Among 11 crystals that contain bismuth, we search for one with a formation energy of 0.302 eV/atom within 0.060 eV/atom, calculating each candidate separately with MACE-MPA-0 in MACE. Earlier calculations give the following values of volume per atom for the candidates.

| candidate | volume per atom (Å³) |
|---|---|
| MgZnBi4O12 (Pm) | 14.1 |
| Bi2Sb2Te3Se3 (Pm) | 32.3 |
| GeSnBiSb3Te8 (Pm) | 31.7 |
| Pd3Rh3Bi5Sb (Cm) | 22.0 |
| GaBiO3 (I4/mcm) | 12.0 |
| Bi3SbPClO4 (Cm) | 20.1 |
| Au4PbBi (F-43m) | 22.4 |
| LuTi2BiO6 (P4/mmm) | 11.9 |
| BiSbS3 (R3m) | 24.9 |
| CdPtRhBi (F-43m) | 19.3 |
| PbBiO2 (P6_3/mmc) | 20.3 |

Here we rely on earlier results for crystals that contain bismuth, in which a larger volume per atom mostly goes together with a higher formation energy.

The first candidate is MgZnBi4O12, whose formation energy comes out as −1.159 eV/atom. As the value falls short of the target, the next candidate should have a larger volume per atom. This is BiSbS3, at 24.9 Å³, which gives 0.330 eV/atom. With this crystal the search ends after two runs.